## A search over the share of Hf replaced by Sn for the lattice parameter c of ZrHf3O8 (I-42m)

The target is a lattice parameter c of 10.532 Å for ZrHf3O8 (I-42m), with a tolerance of 0.020 Å, and the setting to be varied is the share of Hf replaced by Sn. The calculations are done with MACE-MPA-0 in MACE 0.3.16. For this question, the available settings are 0, 33.3, 66.7 and 100 %. Runs at any setting in between cannot be made.

The search begins at 33.3 %, where the result is 10.606 Å. The value lies above the target. Since one run alone does not indicate the direction to take, a second calculation is done at 0 %, which gives 10.530 Å.

The value now agrees with the target of 10.532 Å within the tolerance, and the search is complete after two runs. A closer estimate follows from interpolating between the runs, which gives about 0.9 % for exactly 10.532 Å.